Search over strain along [010] under uniaxial stress for a target maximum zone-centre phonon frequency without LO shift of Al2AsP (Pmn2_1)

The question addressed is at which strain along [010] under uniaxial stress the maximum zone-centre phonon frequency without LO shift of Al2AsP (Pmn2_1) reaches 431 cm⁻¹, within 1 cm⁻¹. This is answered by PBEsol calculations in VASP. The runs are limited to -2.4, -1.2, 0, +1.2 and +2.4 %, and no other settings can be calculated.

A first run was made at 0 %, giving 440 cm⁻¹. The result is too high. Since one run does not show which way to go, a second run was made at −1.2 %, giving 444 cm⁻¹. According to a straight line through the last two points, the target lies at about +2.7 %. A run at the nearest setting, +2.4 %, yielded 432 cm⁻¹. The result lies within the tolerance of the target, and no further runs are made. In total, three runs were required.